For Ca3H2I4 (I4/mmm), we search for the pressure that brings the minimum direct gap to 2.340 eV, accepting any result within 0.040 eV. All runs use rVV10 in Quantum ESPRESSO. Runs are available at 0, 1.5, 3 and 6 GPa and at no other settings.

The search opens with a run at 3 GPa, which gives 2.155 eV. This is too low. With a single run we cannot tell which direction to move, so a second run is made at 0 GPa. It gives 2.611 eV. From the last two results, a linear estimate places the target at roughly 1.8 GPa. The run at 1.5 GPa, the nearest available setting, yields 2.356 eV. The result is close enough to the target of 2.340 eV, and no further runs are needed.